It is to be determined at which strain along [111] under uniaxial stress a density of 11.59 g/cm³ ± 0.01 g/cm³ is obtained for TaAg3 (Cu3Au type). PBE calculations are run in VASP for this. The runs are restricted to -3, -1.5, 0, +1.5 and +3 %.

First, +3 % is tried. This gives 11.46 g/cm³. It is known that stretching a crystal usually lowers its density. With the current value too low, the search was therefore moved to +1.5 %, which gave 11.53 g/cm³. From a straight line through the last two results, the target is expected near +0.2 %. The run is made at 0 % and gives 11.59 g/cm³. The result lies close enough to the target, and no further runs are needed. In total, three runs were made.